Finding the right biaxial strain in the (11-20) plane for a target in-plane stress of Mg2TeS (P3m1)

At what biaxial strain in the (11-20) plane is the in-plane stress of Mg2TeS (P3m1) equal to 0.584 GPa, within 0.100 GPa? We settle this with PBEsol calculations in GPAW 26.7.0. In this set of calculations, runs are possible at -2, -1, +1 and +2 % and nowhere in between.

The first run, at −2 %, gives −1.089 GPa. So far the result is too low. We know that more stretching needs more tensile stress. That points us to +1 %, and this run gives 0.634 GPa. This is within the tolerance, and no further runs are needed. An interpolation between the runs puts the exact 0.584 GPa at about +0.91 %.